## Which of the crystals that contain aluminium has the elastic constant C11 we want?

Which of 11 crystals that contain aluminium has an elastic constant C11 of 214 GPa, within 9 GPa? Calculations with MACE-MPA-0 in MACE, one candidate at a time, can find out.

The table below lists the volume per atom of each candidate, taken from earlier calculations.

```
candidate    structure  volume per atom (Å³)
Al4CoCuO8        F-43m                 9.822
Al3Cu4            R-3m                13.764
Gd2Al4Ga4Co     P4/mmm                18.326
Cr2AlB        P6_3/mmc                11.518
Al3In3As4N2       P3m1                21.484
Zn2AlInO5     P6_3/mmc                11.872
MgAlNi6C2       P4/mmm                10.876
Sc2Al4FeGe2     I4/mmm                17.156
NbAl2Co          I-4m2                14.730
Al2Ga2Sb3As      P-4m2                28.280
Al5P4N             R3m                18.647
```

Among crystals that contain aluminium, a larger volume per atom has mostly gone together with a lower elastic constant C11 in earlier results, and that pattern guides the search.

The search starts with Al3In3As4N2, which gives 89 GPa. Below the target, then. Next in line is Zn2AlInO5, chosen for its smaller volume per atom of 11.872 Å³, and it gives 219 GPa. That matches the target of 214 GPa, so this crystal is the one sought.